### Tuning the lattice parameter a of BaS (rock salt) by pressure

The aim is to determine at which pressure the lattice parameter a of BaS (rock salt) reaches 6.2878 Å, within 0.0040 Å. This is addressed with calculations at the PBEsol level in Quantum ESPRESSO 7.5. Calculations are available only at 0, 0.5, 1 and 1.5 GPa.

The search begins at 0 GPa, where the result is 6.3425 Å. So far the result is too high. It is known that pressure usually shortens the lattice parameters. The search therefore moves to 0.5 GPa, and the result there is 6.3204 Å. The target has not yet been reached, although the last step went the right way. The next calculation is carried out beyond the previous setting, at 1 GPa, giving 6.2994 Å. A straight line through the two most recent results suggests the target near 1.28 GPa. The closest available setting is at 1.5 GPa, and there the value is 6.2793 Å. The target of 6.2878 Å lies between the results for 1 GPa and 1.5 GPa, which are neighbouring settings, but neither result is within the tolerance. The closer of the two is 1.5 GPa, with 6.2793 Å. Linear interpolation between the two results reaches the target at about 1.29 GPa.